At which strain along [001] under uniaxial stress does the Fermi velocity of GaPt3 (Cu3Au type) come to 3.386 ×10⁵ m/s, within 0.005 ×10⁵ m/s? Calculations with PBE, run in Quantum ESPRESSO 7.5, are used to answer this. The available settings are limited to 0, +1.5, +3 and +4.5 %.

A first run at 0 % gives 3.401 ×10⁵ m/s. An extreme setting was used first and produced a result above the target. Only one side of the range is left to search. +1.5 % gave 3.387 ×10⁵ m/s. This result lies within the tolerance, so no further runs are needed. Total: two runs.